A search over isotropic strain for a chosen width of the top valence band of Si (diamond)

For Si (diamond), the question was at which isotropic strain its width of the top valence band would equal 3.65 eV, to within 0.02 eV. Runs with PBE in the unnamed code were made to answer it. The calculations were restricted to the settings -3, -2.5, -2, -1.5, -1, -0.5, 0, +1, +1.5, +2, +2.5 and +3 %, and no other values were accessible.

The first value obtained, at 0 %, was 3.76 eV. The value lay above the target, but one run did not indicate the direction of change. A second run at -1 % gave 3.89 eV. A straight line through the last two runs reached the target at about +0.85 %. The nearest available setting was +1 %, which gave 3.64 eV. That value was close enough to 3.65 eV, and no further runs were made. In total the search took three runs.